Which of the films with (100) faces that contain antimony has the wanted work function

The goal is a work function of 4.154 eV, with a tolerance of 0.040 eV, among 12 films with (100) faces that contain antimony. We work through them one by one with PBEsol calculations in VASP 6.6.1.

Earlier calculations give us the mean nearest-neighbour distance for each candidate. They are collected here:

```
candidate      crystal structure                     film  mean nearest-neighbour distance (Å)
GaSb(100)                      –  14 Å, Sb at the surface                                2.795
Al4BSb5(100)                Imm2                    6.3 Å                                2.504
InAu2Sb(100)                Pmmn                    8.7 Å                                2.753
GaPd2Sb(100)              Pmn2_1                    3.7 Å                                2.453
In2SbN(100)                    –   12 Å, N at the surface                                2.540
Ag3Sb(100)                  Pmmn                    9.6 Å                                2.887
LaAgSb2(100)              P4/nmm                    4.4 Å                                2.900
CeAuSb2(100)              P4/nmm                    6.6 Å                                2.922
CoSbS(100)                Pmn2_1                    8.9 Å                                2.232
SnSb(100)                   Pmna                   12.0 Å                                2.976
Os3Sb4P2(100)                  –    9 Å, P at the surface                                2.421
NaMnSb(100)               P4/nmm                    6.5 Å                                2.721
```

Among films with (100) faces that contain antimony, a larger mean nearest-neighbour distance has mostly gone with a smaller work function in earlier results, so we can use the mean nearest-neighbour distance as a guide. We start with InAu2Sb(100), and its work function comes out at 4.472 eV. Since that's too high, we look for a larger mean nearest-neighbour distance. For Ag3Sb(100) the mean nearest-neighbour distance is 2.887 Å, and the result is 4.402 eV. We're over the target, so the next candidate should have a larger mean nearest-neighbour distance. SnSb(100) has 2.976 Å, and it comes out at 4.158 eV. This result falls within the tolerance, which makes this crystal the one being looked for.